# Finding the biaxial strain in the (10-10) plane that gives Ba3NaN (P6_3/mmc) a target volume per atom

We look for the biaxial strain in the (10-10) plane at which Ba3NaN (P6_3/mmc) has a volume per atom of 40.471 Å³, within 0.070 Å³, and run PBEsol calculations in GPAW to find it. The data set contains runs at -3, -2, -1 and 0 % only.

The search begins at 0 %, which gives 41.485 Å³.

The value so far is too high. Since stretching a crystal usually gives it more volume, the search moves to -2 %, which gives 40.469 Å³. That meets the target: at -2 %, the result is 40.469 Å³.